This entry tracks a search for the number of layers that brings the band gap of MoSe2 (P6_3/mmc) to 1.086 eV, within 0.040 eV, using LDA (VWN) calculations in FLEUR. The crystal structures were relaxed beforehand with PBE+D3(BJ), a different method from the one used for the values here. Bear in mind that we can only look at 1, 2, 3 and 4 layers, since those are the settings for which runs can be done here.

The search begins at 1 layer, which gives 1.557 eV. The first run sat at one end of the available settings and its value came out too high. That leaves only the settings on one side, so the next run uses 3 layers, which gives 0.883 eV. The results at 1 layer and 3 layers fall on either side of the target. A run at 2 layers, in between, gives 1.058 eV. This is within the tolerance of the target, so the search stops here after three runs.